The task is to find the share of Rh replaced by Al at which ScRh3 (Cu3Au type) has an entropy at 298 K of 27.5 J/(K·mol of atoms), within 0.5 J/(K·mol of atoms). Calculations with PBEsol, run in VASP 6.6.1, provide the answer. The available runs cover 0, 33.3, 83.3 and 100 % and nothing in between.

The search opens at 83.3 %, where the result is 26.3 J/(K·mol of atoms).

That is too low, and a single run does not show which way to go, so a second run follows at 100 %. It gives 23.4 J/(K·mol of atoms).

That was the wrong direction, so the next run is at 0 %, on the other side. It gives 32.8 J/(K·mol of atoms).

A linear estimate based on the last two runs lands at about 56 %, so the next run uses 33.3 %, the nearest available setting. It gives 27.6 J/(K·mol of atoms).

This lies close enough to the target to end the search.